**Screening crystals that contain gallium by minimum direct gap**

Using PBE in Quantum ESPRESSO 7.5, we searched among 13 crystals that contain gallium for one whose minimum direct gap is 1.68 eV, allowing a deviation of 0.10 eV, and calculated the candidates one by one. Structural relaxation had already been carried out with PBEsol before these values were calculated. We started from the known mean atomic mass of all candidates, given in the table below.

```
candidate,mean atomic mass (u)
AlGaO3 (R-3),28.9
GaN (NiAs type),41.9
AlGa2InO6 (P-3m1),37.7
Ga3InP4 (P-4m2),56.0
Cs4TaGaCl12 (R-3m),67.1
LiHf2GaO6 (Pmm2),53.0
GaAgHg2S4 (Pmn2_1),88.4
Sc2GaN3 (P3m1),33.6
YScGaInN4 (P2/m),46.8
ScGa3In2N6 (P31m),47.3
Sc4GaN5 (I4/m),32.0
GaBAs2 (R3m),57.6
LaGaO3 (cubic perovskite),51.3
```

For crystals that contain gallium, previous results indicate that the minimum direct gap tends to be smaller where the mean atomic mass is higher, and the choice of the next candidate followed this trend.

1. A first calculation, for Sc2GaN3, yielded a minimum direct gap of 2.46 eV.
2. Since the value lay above the target, the next candidate was GaN, which has a higher mean atomic mass of 41.9 u, and its calculation returned 1.74 eV.

That matches the target of 1.68 eV, and the search was complete.